Biaxial strain in its plane as a handle on the minimum direct gap of Al2BN3 (single layer)

For Al2BN3 (single layer), we want the biaxial strain in its plane that gives a minimum direct gap of 3.916 eV within 0.020 eV. Calculations with PBE+D3 in CP2K settle this. Keep in mind that runs can be done only at -2, -1, 0, +1 and +2 %.

At +2 %, the first result is 3.514 eV. Since the first run already used a setting at the edge of the range and gave too low a value, only one direction is left. The run with 0 % gives 3.741 eV. From the last two runs, a linear estimate places the target at about -1.5 %. At -2 %, the nearest available setting, we obtain 3.918 eV. The result lies within the tolerance, and the search is done after three runs.